Goal: find which of 11 crystals that contain thallium has a density of 7.31 g/cm³, within 0.10 g/cm³. Candidates are calculated one at a time with PBEsol in the unnamed code. Known mean atomic masses of the candidates:

| candidate | structure | mean atomic mass (u) |
|---|---|---|
| TlBi | zinc blende | 207 |
| Tl3SbSe3 | R3m | 139 |
| TlAuS2 | P6_3/mmc | 116 |
| TlCu2Se2 | I4/mmm | 98 |
| GaTlCu2S4 | I-42m | 66 |
| Tl2SnCl6 | Fm-3m | 82 |
| VTlO3 | Pbcm | 61 |
| GaTlTeSe | P4/mbm | 120 |
| K2Li3TlI3Br3 | Cm | 77 |
| In2TlP3 | P3m1 | 88 |
| Tl8Te2SeC4S | R3m | 128 |

The choice is guided by earlier results for crystals that contain thallium: there, a higher mean atomic mass mostly means a higher density.

Run 1, Tl3SbSe3: 7.94 g/cm³.

Above target. The next candidate, GaTlTeSe, has a lower mean atomic mass of 120 u and gives 7.26 g/cm³.

The target of 7.31 g/cm³ is met, and the search ends with this crystal.